Control of the volume per atom of HfTiNb2C4 (C2/m) by biaxial strain in the (001) plane

Using MACE 0.3.16 with MACE-MPA-0, we search for the biaxial strain in the (001) plane that brings the volume per atom of HfTiNb2C4 (C2/m) to 11.8 Å³ within 0.1 Å³. Calculations are available only at -1.2, 0, +1.2 and +2.4 %.

The first run, at 0 %, gives 11.4 Å³. The value is too low. Since stretching a crystal usually gives it more volume, the next setting is +2.4 %, which gives 11.8 Å³. This is within tolerance of the target, and no further runs are needed.